Finding the share of Te replaced by Se that gives Ag2HgSiTe3O (Cm) the volume per atom I want

To find the share of Te replaced by Se at which Ag2HgSiTe3O (Cm) has a volume per atom of 24.4 Å³ (within 0.2 Å³), I ran a series of SevenNet-0 calculations with SevenNet. Runs are only possible at 0, 33.3, 66.7 and 100 %, so the answer has to come from one of those settings.

The first run, at 0 %, gives 27.8 Å³.

The first run used the setting at the very end of the range, and its result was too high, so the search continued with the settings on the only side left, beginning with 33.3 %. It gave 26.8 Å³.

The direction was right, but the step was too small. Going further, to 66.7 %, yields 25.8 Å³.

Continuing in the same direction to 100 %, since the previous step did not go far enough, gives 24.4 Å³.

That falls within the tolerance, so no further runs are needed.